At which share of Ga replaced by Al does Ga5Sb4As (Cm) attain a band gap of 0.16 eV, within 0.05 eV? The question was addressed by a series of PBEsol calculations in SIESTA. Of all conceivable settings, runs are possible only at 0, 20, 60, 80 and 100 %.

At 100 %, the first calculation yielded 1.06 eV. A value that was too high was obtained with the first run, which used an extreme setting. Settings on one side only are left to be tried. 80 % was run next and yielded 0.77 eV. A straight line through the last two runs reaches the target at about 38 %. The nearest available setting, 20 %, gave 0.18 eV. The required value of 0.16 eV is reproduced within the tolerance. No further settings were tried.